The aim is to find the biaxial strain in the (001) plane for which Fe2Co3Cu3 (P4mm) has a volume per atom of 11.726 Å³, with a tolerance of 0.009 Å³. Each run is a calculation with PBE in VASP. Keep in mind that runs exist for 0, +1.2, +2.4 and +3.6 % only.

Starting at 0 %, we obtain 11.559 Å³. At this point the result is too low. It is known that stretching a crystal usually gives it more volume. The search therefore continues with +1.2 %, and the value becomes 11.630 Å³. A straight line through the two latest points meets the target at roughly +2.8 %, so the next run is at the nearest available setting, +2.4 %. It yields 11.687 Å³. The last two runs, joined by a straight line, point to about +3.2 %. The nearest available setting is +3.6 %. It gives 11.732 Å³. With this result the target of 11.726 Å³ is met, and the search ends.